The aim is to find the biaxial strain in the (100) plane that brings the minimum optical phonon frequency of NbAs (I4_1md) to 149.1 cm⁻¹ within 0.6 cm⁻¹, using PET-MAD-S 1.6 calculations performed in UPET. The available runs are restricted to the settings -2.4, -1.2, 0, +1.2 and +2.4 %.

At 0 %, the first run yields 147.5 cm⁻¹. The value is too low, but one run alone does not indicate the direction of change, so a second run follows at -1.2 %, giving 148.9 cm⁻¹. The result agrees with the target of 149.1 cm⁻¹ within the tolerance, so no further run is needed.